Among 8 crystals that contain titanium, a crystal is sought whose formation energy equals -1.744 eV/atom to within 0.050 eV/atom. Candidates are calculated one after the other with PBE in VASP. The known mean atomic masses of the candidates are listed in the table below.

| candidate | structure | mean atomic mass (u) |
|---|---|---|
| TiNbNi2Si4 | P2/m | 46 |
| CaTi2SnS6 | P4/mmm | 45 |
| HfTi3Si4 | Pmn2_1 | 54 |
| Ti2AlNi2P | R3m | 45 |
| HfTi2SnS8 | C2/m | 54 |
| SrTi2SnO6 | Amm2 | 40 |
| Ti2GaCuO6 | P4/mmm | 32 |
| SmTiFe5Co6 | Imm2 | 64 |

The choice is guided by earlier results for crystals that contain titanium, in which those with a higher mean atomic mass mostly also have a higher formation energy.

The first candidate is Ti2AlNi2P, whose formation energy comes out as -0.679 eV/atom.

This is too high, so a crystal with a lower mean atomic mass is taken next: Ti2GaCuO6, whose mean atomic mass is 32 u. It gives -1.733 eV/atom.

This crystal is the one looked for, and no further candidates need to be examined.